Search among crystals that contain cadmium for a crystal with a prescribed formation energy

The aim was to identify, among 11 crystals that contain cadmium, a crystal whose formation energy equals −0.8259 eV/atom to within 0.0800 eV/atom. Calculations at the LDA level were run with SIESTA for one candidate at a time.

The candidates are listed below together with their volume per atom, taken from earlier calculations.

| candidate | structure | volume per atom (Å³) |
|---|---|---|
| Cd4SO3 | Pm-3m | 14.0 |
| Cd4Te2SeS | P3m1 | 29.6 |
| Cd2Sb2Te5 | P-3m1 | 29.0 |
| MgCd2AsP | P3m1 | 20.4 |
| CdSO4 | Cmcm | 11.7 |
| Mg2CdPbF8 | I4/mmm | 12.1 |
| Zn3CdS4 | P-43m | 20.2 |
| MgCd4Te2S3 | I4mm | 21.9 |
| Cd2HgF6 | Immm | 12.8 |
| ZnCdWMoO8 | P2 | 11.3 |
| MgCdSn2O6 | R3 | 11.9 |

Earlier results for crystals that contain cadmium show that those with a larger volume per atom mostly have a higher formation energy. This is used to guide the choice of candidates.

The calculations began with MgCdSn2O6, whose formation energy came out as −2.0891 eV/atom. A result below the target was obtained, so MgCd2AsP was selected, having a larger volume per atom of 20.4 Å³. The calculation gave −0.2222 eV/atom. Since the last result was too high, a candidate with a smaller volume per atom was taken. For Cd4SO3 (14.0 Å³), −1.1208 eV/atom was obtained. Since the last result was too low, a candidate with a larger volume per atom was taken. For Zn3CdS4 (20.2 Å³), −0.7737 eV/atom was obtained. The search was concluded with Zn3CdS4, whose value of −0.7737 eV/atom meets the target of −0.8259 eV/atom. Altogether, four runs were needed.